We want to find the biaxial strain in the (0001) plane at which the minimum direct gap of Al2O3 (R-3c) reaches 6.618 eV, within 0.040 eV. We answer this with calculations using LAK in VASP 6.6.1. The structures used here come from an earlier relaxation with PBE. Only the following settings are possible for the runs: -1.6, -0.8, 0, +0.8 and +1.6 %.

The first result, at 0 %, is 7.099 eV. That is too high. To find out which way to go, we make a second run at -1.6 %. The result is 7.441 eV. A straight line through the last two runs reaches the target at about +2.25 %. The nearest setting we can use is +1.6 %. It gives 6.590 eV. This is within the tolerance, and the search is finished.